The question here is at which strain along [100] under uniaxial stress the transverse strain of CoIrSi2 (P2_1) reaches -0.32 %, within 0.07 %. We answer it with calculations using PBEsol in VASP. Calculations are available only at the following settings: -2, -1, +1 and +2 %.

The first run, at +2 %, gives -0.72 %.
Given that the value is too low and that a crystal that is stretched in one direction usually shrinks across it, the appropriate next setting is +1 %. It yields -0.37 %.
This meets the target within the tolerance. In total the search took two runs.